The task is to determine the share of As replaced by P that brings the mean nearest-neighbour distance of AlAs (zinc blende) to 2.461 Å ± 0.005 Å, by calculations with PBEsol in VASP. The accessible settings are limited to 0, 16.7, 66.7, 83.3 and 100 %.

The first run, at 16.7 %, gives 2.422 Å. Since the value is too low and one run cannot indicate the direction, 0 % is tried next and gives 2.460 Å. The search ends here, after two runs. The result is within the tolerance.